Finding the biaxial strain in the (001) plane that gives Si5GeN8 (Pm) a chosen minimum direct gap

Calculations with PBE in VASP are used to find the biaxial strain in the (001) plane at which Si5GeN8 (Pm) has a minimum direct gap of 3.72 eV. A deviation of up to 0.02 eV is accepted. Runs can only be done at 0, +1, +2 and +3 %.

The first run, at +2 %, gives 3.87 eV. This is above the target, and one run cannot tell which way to move. A second run at +3 % gives 3.71 eV. That lies within the tolerance around the target of 3.72 eV. The search stops here.